This search looks for the share of S replaced by Se that gives PbS2 (Fd-3m) a lattice parameter a of 11.00 Å, within 0.03 Å. All runs use PET-OMat-S in UPET 0.3.1. The available settings are 0, 37.5, 62.5, 75 and 100 %, and no others can be run.

The first run, at 75 %, gives 11.19 Å. The value is too high, but one run does not show the direction. We try 37.5 % next and get 11.07 Å. The last two runs, joined by a straight line, point to about 16 %. So we take 0 %, the closest available setting, which gives 10.90 Å. The search ends without a match. The target of 11.00 Å lies between the results for 0 % and 37.5 %, which are neighbouring settings, but neither result is within the tolerance. The closest is 37.5 % with 11.07 Å. A straight line between the two results would reach the target at about 22 %.